Setting the volume per atom of CsPbCl3 (cubic perovskite) by varying the strain along [110] under uniaxial stress

We seek the strain along [110] under uniaxial stress at which CsPbCl3 (cubic perovskite) has a volume per atom of 36.76 Å³. A deviation of 0.02 Å³ is accepted. The volume per atom is calculated with r2SCAN, using VASP. The choice of setting is limited. A run can be made at 0, +1, +2 and +3 % only.

A first calculation at 0 % yields 36.53 Å³. So far the result is too low. It is known that stretching a crystal usually gives it more volume. The search therefore moves to +2 %. The value there is 36.71 Å³. The last two runs define a straight line. It meets the target at roughly +2.6 %. The closest setting available is +3 %, with a result of 36.79 Å³. No available setting meets the target. The results for +2 % and +3 % enclose 36.76 Å³, yet both fall outside the tolerance. Of these, +3 % comes nearest, with 36.79 Å³. Linear interpolation places the target at about +2.6 %.